## Finding the strain along [110] under uniaxial stress that gives Ca2GeO4 (I4/mmm) a target band gap

Calculations with PBEsol in VASP are used to find at which strain along [110] under uniaxial stress the band gap of Ca2GeO4 (I4/mmm) comes to 3.16 eV, within 0.01 eV. Only the settings 0, +0.5, +1 and +1.5 % can be used.

At 0 %, the first run gives 3.22 eV. The starting setting was at the edge of the range, and its value is too high. So the search can only move one way. Next is +0.5 %, with a result of 3.19 eV. A straight line through the last two runs reaches the target at about +1.00 %. The nearest available setting is +1 %. It gives 3.16 eV. The result meets the target of 3.16 eV within the tolerance. The search ends after three runs.

The following table gives every run in sequence.

```
strain (%)  band gap (eV)
0                    3.22
0.5                  3.19
1                    3.16
```